**Biaxial strain in the (11-20) plane and the density of Al3GaO6 (R3)**

We seek the biaxial strain in the (11-20) plane at which Al3GaO6 (R3) has a density of 4.605 g/cm³, within 0.010 g/cm³. The answer comes from PET-MAD-S 1.6 calculations in UPET. The available settings are -1.5, -0.75, 0, +0.75 and +1.5 %. No others can be used.

The search begins at 0 %, with a result of 4.656 g/cm³. A value that is too high calls for a change of setting. Since stretching a crystal usually lowers its density, the change went toward +0.75 %. This gave 4.608 g/cm³. The result lies within the tolerance. No further runs are needed.